Among 12 crystals of space group P6_3/mmc, a crystal is sought with a mean nearest-neighbour distance of 2.48 Å, within a tolerance of 0.03 Å. The mean nearest-neighbour distance of each candidate is calculated in turn with PBE, using VASP.

The mean atomic mass of each candidate, already known, is listed in the following table.

\begin{tabular}{lr}
\hline
candidate & mean atomic mass (u) \\
\hline
TiCuSb & 77.72 \\
Zn2Al2O5 & 29.41 \\
SrTiO3 & 36.70 \\
LiAlO2 & 16.48 \\
CaAgAs & 74.29 \\
CoCuPt & 105.85 \\
GaMo2 & 87.21 \\
BaSnO3 & 60.81 \\
NiRe3 & 154.33 \\
Co3Mo & 68.19 \\
SrCuN & 55.06 \\
Sc2Tl & 98.10 \\
\hline
\end{tabular}

Previous results for crystals of space group P6_3/mmc indicate that the mean nearest-neighbour distance is mostly larger where the mean atomic mass is higher. This relation informs the selection.

For GaMo2, the first candidate, the calculation yields 2.61 Å. The result lies above the target. A candidate with a lower mean atomic mass is therefore selected, namely CaAgAs, at 74.29 u, and its calculation yields 2.81 Å. The result for CaAgAs has moved away from the target, contrary to the rule of thumb, which indicates that the mean atomic mass is not the only factor involved. The search nonetheless continues. Being too high, this value points to a crystal with a lower mean atomic mass. SrTiO3, with 36.70 u, is calculated next and gives 2.10 Å. On a linear estimate, the target should be met at a mean atomic mass near 56.82 u. SrCuN, with a mean atomic mass of 55.06 u, is the nearest of the remaining crystals and gives 2.40 Å. A straight line through the preceding two results meets the target at a mean atomic mass of approximately 59.96 u. The candidate closest to this is BaSnO3, with 60.81 u, and it yields 2.29 Å. Against the expected tendency, BaSnO3 lies further from the target than before. The mean atomic mass evidently does not determine the outcome on its own, and the search proceeds. Since the value falls short of the target, the next candidate should have a higher mean atomic mass. The choice falls on Co3Mo (68.19 u), which gives 2.49 Å. This crystal is therefore the one sought, and the search ends.